## Finding the pressure that gives GaInP2 (R3m) a chosen minimum direct gap

For GaInP2 (R3m), the minimum direct gap is to reach 0.832 eV, within 0.005 eV. The pressure needed for this is found with PBE calculations in FLEUR. The crystal structures had been relaxed with PBEsol before these calculations. The calculations cover only the settings 0, 0.5, 1 and 1.5 GPa.

The search starts at 0 GPa. This gives 0.739 eV. Too low a result at the end of the range leaves only one direction open. The first run gave such a result. The next run therefore uses 0.5 GPa. It yields 0.770 eV. By a linear estimate from the last two runs, the target lies at about 1.50 GPa. The next run is at 1.5 GPa, the closest setting. It gives 0.830 eV. This lies close enough to the target of 0.832 eV. The search stops after three runs.